Matching a required minimum direct gap within crystals that contain oxygen

Of 15 crystals that contain oxygen, which reaches a minimum direct gap of 2.703 eV, within 0.200 eV? Calculations with PBE+D3 in VASP answer this, one candidate at a time. The structures used here were relaxed with PBE in advance.

The mean atomic mass of each candidate is already known:

| candidate | mean atomic mass (u) |
|---|---|
| Cd2SnO4 (Pbam) | 58.22 |
| AlGaIn2O6 (Cm) | 42.23 |
| SiO2 (P6_322) | 20.03 |
| SiO2 (C222_1) | 20.03 |
| Ca2In2O5 (Ima2) | 43.31 |
| SiO2 (P4_12_12) | 20.03 |
| Cd2GeSnO6 (R3) | 51.22 |
| ZnO (wurtzite) | 40.69 |
| CdSeO4 (Cmcm) | 42.56 |
| SiGeN2O (Cm) | 28.95 |
| Na4SiO4 (P-1) | 20.45 |
| MgZnO2 (P4/mmm) | 30.42 |
| GeSnO4 (Cmmm) | 42.56 |
| PbGeO3 (R32) | 65.57 |
| SiGeO4 (P2_1/c) | 27.45 |

For crystals that contain oxygen, earlier results link a higher mean atomic mass to a smaller minimum direct gap in most cases. The choice follows this rule.

1. The first candidate is ZnO, with a minimum direct gap of 0.728 eV.
2. The value lies below the target, so SiGeN2O is chosen for its lower mean atomic mass, 28.95 u. It yields 3.720 eV.
3. The last two results, joined by a straight line, suggest a mean atomic mass of about 32.94 u. The nearest candidate still available is MgZnO2 at 30.42 u. It gives 2.609 eV.

That is close enough to the target, and this crystal is the one looked for.